# Locating a target band gap among crystals that contain silicon

Which of 12 crystals that contain silicon has a band gap of 2.4 eV, within 0.1 eV? The band gap is calculated with GFN1-xTB in tblite for one candidate at a time. All structures used here had first been relaxed with r2SCAN. The following table gives the known mean atomic mass of every candidate.

\begin{tabular}{lr}
\hline
candidate & mean atomic mass (u) \\
\hline
TiSi4C5 (Imm2) & 22.03 \\
Si13Ge (Cm) & 31.27 \\
Si7Ge (R3m) & 33.65 \\
Si7SnC8 (P3m1) & 25.71 \\
MoSi7C8 (R3m) & 24.29 \\
Si7GeC8 (P3m1) & 22.83 \\
Si7PbC8 (P3m1) & 31.24 \\
Si6SnC3 (Cm) & 32.33 \\
Si7Sn (R3m) & 39.41 \\
Si7GeC8 (R3m) & 22.83 \\
Si7Ge (R3) & 33.65 \\
Si5GeSnC5 (Cm) & 32.65 \\
\hline
\end{tabular}

The choice of candidates rests on earlier results for crystals that contain silicon: in these, a higher mean atomic mass usually comes with a smaller band gap.

First, Si7PbC8 is calculated. Its band gap comes out as 1.5 eV.

The result is too low. The next candidate therefore has a lower mean atomic mass: Si7SnC8, at 25.71 u, which gives 1.9 eV.

Since the value is too low, Si7GeC8 (P3m1) is chosen next for its lower mean atomic mass of 22.83 u. It yields 2.4 eV.

This crystal is therefore the one sought, and the search ends.